### Strain along [001] under uniaxial stress and the volume per atom of WSi3O8 (C2)

The task is to find the strain along [001] under uniaxial stress at which the volume per atom of WSi3O8 (C2) reaches 16.19 Å³, within 0.02 Å³. PET-OMAD-S calculations in UPET provide the answer. We can run calculations only at -2, -1, 0, +1 and +2 %.

At +2 %, the first run yields 16.50 Å³.
The current result is too high, and stretching a crystal usually gives it more volume. The search therefore tries +1 % next and obtains 16.42 Å³.
From the last two runs, a linear estimate gives about -1.9 %. The closest setting is -2 %, and it gives 16.12 Å³.
The straight line through the two latest runs hits the target at about -1.3 %. We take -1 %, the nearest setting, and obtain 16.23 Å³.
This search ends without a qualifying setting. The neighbouring settings -2 % and -1 % bracket the target of 16.19 Å³, and neither falls within the tolerance. The closest result belongs to -1 %, at 16.23 Å³. Linear interpolation between the two results gives about -1.4 % for the target.